The share of Sc replaced by Al that gives ScN (rock salt) a chosen band gap

The task is to find a share of Sc replaced by Al for ScN (rock salt). At that share of Sc replaced by Al, the band gap should be 0.57 eV, within 0.10 eV. Calculations with PBEsol in Quantum ESPRESSO 7.5 answer this. The settings at which a calculation may be performed are restricted to 0, 25, 50, 75 and 100 %.

A first calculation at 100 % gives 4.45 eV. The first run used a setting at one end of the range. Its result was too high. Only settings on one side remain. The next run uses 50 %. It gives 0.60 eV. The target is 0.57 eV, and this is within the tolerance. We stop here.